A search over the share of K replaced by Cs for a target Debye temperature in KBr (rock salt)

The aim is a Debye temperature of 121.2 K for KBr (rock salt), within 3.0 K, by changing the share of K replaced by Cs. Each setting was calculated with PET-OMAD-S, using UPET. Keep in mind that we can only run the calculations at 0, 25, 50, 75 and 100 %, so the answer has to be one of those settings.

Starting at 25 %, the value is 147.7 K. Too high so far. To see which way the value moves, a second run was made at 50 %, with the result 132.2 K. The last two points, joined by a straight line, hit the target at about 68 %. The nearest setting to that is 75 %, which comes out at 121.5 K. That is close enough to 121.2 K, so no further runs were needed.

For reference, here is every run in the order it was done.

<table>
<tr><th>share replaced (%)</th><th>elastic Debye temperature (K)</th></tr>
<tr><td>25</td><td>147.7</td></tr>
<tr><td>50</td><td>132.2</td></tr>
<tr><td>75</td><td>121.5</td></tr>
</table>